# The biaxial strain in the (001) plane at which CdSi2SnO7 (C2) reaches the wanted minimum direct gap

Our aim was to tune the biaxial strain in the (001) plane until the minimum direct gap of CdSi2SnO7 (C2) came within 0.010 eV of 2.434 eV. All runs were done in SIESTA 5.4.2 with PBEsol. For the crystal structures we relied on a previous relaxation done with PBE. The runs were limited to -1.5, -0.75, 0, +0.75 and +1.5 %, so no other settings were available to us.

The first run, at 0 %, gives 2.582 eV. The value is above the target, but from a single run we do not know in which direction to move. A second run at +0.75 % gives 2.508 eV. From a straight line through the last two runs we expect the target at about +1.50 %. The nearest setting is +1.5 %, giving 2.429 eV. That lies within the tolerance of the target, so no more runs are needed.

The table below lists all the runs described above, in the order in which they were made.

| strain (%) | minimum direct gap (eV) |
|---|---|
| 0 | 2.582 |
| 0.75 | 2.508 |
| 1.5 | 2.429 |